This memo records a search for the strain along [110] under uniaxial stress at which BP (zinc blende) has a volume per atom of 11.49 Å³, within 0.02 Å³, using PBE+D3(BJ) in SIESTA. Runs are available only at the following settings: -3, -2, -1 and 0 %.

At 0 %, the first result is 11.71 Å³. Value so far: too high. Known behaviour: stretching a crystal usually gives it more volume. Next setting: -1 %, result 11.62 Å³.

By a linear estimate, the target lies at about -2.4 %. Running at the nearest available setting, -2 %, gives 11.53 Å³. The result moved toward the target but did not reach it, so the search continues to -3 %, which gives 11.43 Å³. The results for the adjacent settings -3 % and -2 % enclose 11.49 Å³, yet each lies outside the tolerance. The closest result belongs to -2 % and amounts to 11.53 Å³. Joining the two results by a straight line gives an estimate of about -2.4 % for the target.

All runs described above are listed below in the order in which they were made.

```
strain (%)  volume per atom (Å³)
0                          11.71
-1                         11.62
-2                         11.53
-3                         11.43
```